### GaInO3 (R3c): solving for the biaxial strain in the (0001) plane at a given mean nearest-neighbour distance

The task is to find the biaxial strain in the (0001) plane that puts the mean nearest-neighbour distance of GaInO3 (R3c) at 1.971 Å, with a tolerance of 0.001 Å. We calculate with PBEsol, using the unnamed code. The available settings are -0.8, 0, +0.8 and +1.6 %. There are no runs at any other setting.

We start at 0 %. That gives 1.978 Å.

The value so far is too high. Since stretching a crystal usually moves its atoms apart, the next setting to try is -0.8 %, on the side that this points to. It gives 1.971 Å. This lies within the tolerance of the target, and the search is done.